**Selecting one of the crystals that contain caesium by its band gap**

We have 14 crystals that contain caesium. We want one whose band gap is 0.437 eV, give or take 0.100 eV. The band gap comes from PBE calculations in VASP, one crystal after another. Earlier calculations give the formation energy of each candidate:

```
candidate      structure  formation energy (eV/atom)
CsLiNb2Se6           R32                      -0.715
Cs2Se5        P2_12_12_1                      -0.630
Cs3SbAsBr9          P3m1                      -1.247
Cs2BiPO4              C2                      -1.496
Cs2Sn4Br5Cl5          Cm                      -1.238
Cs2SnPbI3Cl3        Pmmm                      -1.271
CsTlCl3            Fm-3m                      -1.350
CsK3Cd4Sb4          P2/m                      -0.395
CsCl           rock salt                      -1.999
CsSn4As3          P4/mmm                      -0.073
CsLaZr2O6           Amm2                      -3.155
Cs7K5In2As6           Pm                      -0.384
CsLiTa2O6           Amm2                      -2.517
Cs4LiAgBi2          C2/m                      -0.389
```

We use a trend from earlier results. In crystals that contain caesium, the band gap is mostly smaller when the formation energy is higher. We start with CsLaZr2O6. The result is 3.104 eV. Since the result is too high, we choose a crystal with a higher formation energy. This is Cs2BiPO4, at -1.496 eV/atom. Its result is 1.847 eV. The result is above the target. Next: a crystal with a higher formation energy, namely Cs2Se5 (-0.630 eV/atom). Result: 1.100 eV. This is too high. So the next crystal should have a higher formation energy. We take Cs7K5In2As6, with formation energy -0.384 eV/atom. It gives 0.448 eV. So this is the crystal we were looking for.